Out of 9 crystals of four elements, one is sought whose band gap equals 0.422 eV within 0.100 eV. The band gap is computed candidate by candidate with PBE in ABINIT.

Earlier calculations give the formation energy of each candidate. The values are listed below.

| candidate | structure | formation energy (eV/atom) |
|---|---|---|
| YMgInAu | F-43m | −0.58 |
| Zr2TiNbSi4 | Pm | −0.79 |
| Ba2HfTiO6 | Fm-3m | −3.20 |
| ScAlGa2N4 | P3m1 | −0.95 |
| Ba3Ti2SnO9 | Amm2 | −2.75 |
| YCuTeO | P3m1 | −1.52 |
| Sr2PtSeO6 | I4/m | −1.46 |
| Y2MgAu2Sn | P3m1 | −0.69 |
| Hf4NbAlC6 | C2 | −0.65 |

Earlier work on crystals of four elements links the formation energy to the band gap inversely. Where the formation energy is higher, the band gap mostly falls. This guides the selection.

The search starts with Ba2HfTiO6, which gives 2.473 eV. Since the result is too high, a candidate with a higher formation energy is chosen. YCuTeO has a formation energy of −1.52 eV/atom and gives 0.000 eV. The result is below the target. Moving to a lower formation energy leads to Ba3Ti2SnO9, whose formation energy is −2.75 eV/atom. The calculation gives 2.343 eV. The search ends without a match. The results so far and the rule that guided the search put the formation energy of the wanted crystal between −2.75 eV/atom and −1.52 eV/atom. None of the untried candidates falls in that range. The closest result was that of YCuTeO, at 0.000 eV.